Calculations with PBE in VASP are used to find a strain along [010] under uniaxial stress for HfTiN (Pmn2_1). At that setting, the transverse strain should equal −0.36 % within 0.07 %. The choice of setting is limited. A run can be made at -1.6, -0.8, +0.8 and +1.6 % only.

A first calculation at −1.6 % yields 0.71 %. The current value is too high. We recall that a crystal that is stretched in one direction usually shrinks across it. This points to −0.8 % as the next setting, and the calculation gives 0.33 %. A straight line through the two latest results suggests about +0.65 %. Since +0.8 % is the nearest setting, we run there. It gives −0.34 %. The result is close enough to −0.36 %. The search is complete after three runs.

All runs are collected in the following table. They appear in the order of calculation.

```
strain (%)  transverse strain (%)
−1.6                         0.71
−0.8                         0.33
0.8                         −0.34
```